**Determination of the pressure at which HfW2Mo3N6 (P-3m1) attains a specified mean nearest-neighbour distance**

The aim is a mean nearest-neighbour distance of 2.177 Å (tolerance 0.001 Å) for HfW2Mo3N6 (P-3m1), to be reached by adjusting the pressure. All runs are carried out with UPET at the PET-OMat-S level. Calculations are available only at the settings 0, 2, 4, 6 and 8 GPa.

Starting at 2 GPa, the calculation yields 2.174 Å.

Because pressure usually brings the atoms closer together, a value that is too low indicates on which side the search should continue. Accordingly, 0 GPa is tried next, and 2.177 Å is obtained.

With this result inside the tolerance, the search is complete after two runs.